The target is a density of 5.41 g/cm³ (within 0.01 g/cm³) for InAlN2 (P3m1). Calculations with SevenNet-0 in SevenNet locate the required biaxial strain in the (0001) plane. Within this study, simulations are restricted to -1.5, -0.75, 0, +0.75 and +1.5 %.

We start at 0 % and obtain 5.30 g/cm³. Because stretching a crystal usually lowers its density, a result that is too low points to -1.5 % as the next setting. This run gives 5.41 g/cm³. Agreement with the target of 5.41 g/cm³ is within the tolerance, which concludes the search after two runs.